### Search for the biaxial strain in the (001) plane that yields a specified in-plane stress in MnFeNi2 (Pmmm)

For MnFeNi2 (Pmmm), the biaxial strain in the (001) plane is sought at which an in-plane stress of −4.31 GPa is obtained, with a tolerance of 0.90 GPa. All runs were carried out with PBEsol in GPAW. The set of settings for which runs are possible is limited to -2, -1, +1 and +2 %.

Starting at −2 %, the calculation yields −9.14 GPa.

It is known that more stretching needs more tensile stress. With the value so far too low, −1 % was therefore calculated next, giving −4.47 GPa.

This is within the tolerance of the target, −4.31 GPa, and the search was ended after two runs.